Task: find the pressure that gave CdS (wurtzite) a volume per atom of 24.07 Å³, to within 0.09 Å³. The calculations were done with PBEsol in GPAW. The available settings were 0, 1.5, 3, 4.5 and 6 GPa, and no calculations were made between or beyond them.

Starting at 0 GPa, we found 24.61 Å³. At this stage the value was too high. It is known that pressure lowers the volume per atom. The search therefore continued with 1.5 GPa, and the result was 24.06 Å³. The result was close enough to 24.07 Å³, within the tolerance, and the search stopped here. An interpolation between the runs placed the exact value of 24.07 Å³ at about 1.47 GPa.